This search looks for the pressure that brings the Debye temperature of HgTe (zinc blende) to 133.63 K within 0.50 K. All runs use PBEsol in VASP. Runs are possible at 0, 1, 2 and 4 GPa only, so the answer has to be one of these settings.

The first run, at 4 GPa, gives 127.55 K.

Starting at the edge of the range produced a result that was too low. The search therefore continues on the one remaining side with 2 GPa, for which the calculation gives 133.72 K. With this value inside the tolerance, the search stops after two runs.